Screening crystals of two elements for a target density

This workflow searches 9 crystals of two elements for a density of 4.2 g/cm³, accepting results within 0.1 g/cm³. Each candidate is calculated in turn with SCAN in ABACUS.

The table below gives the known mean atomic mass of every candidate.

| candidate | structure | mean atomic mass (u) |
|---|---|---|
| CuI | zinc blende | 95.2 |
| CdTe | zinc blende | 120.0 |
| LiF | rock salt | 13.0 |
| ZnS | wurtzite | 48.7 |
| InP | zinc blende | 72.9 |
| SiO2 | R32 | 20.0 |
| GaSb | zinc blende | 95.7 |
| NaCl | rock salt | 29.2 |
| MnSe | zinc blende | 67.0 |

Earlier results for crystals of two elements show that those with a higher mean atomic mass mostly have a higher density, and this guides the choice of the next candidate. For the first candidate, CuI, the result is 5.9 g/cm³. Too high. The next choice is ZnS, whose mean atomic mass of 48.7 u is lower, and it yields 4.1 g/cm³. That matches the target within the tolerance, and the search stops.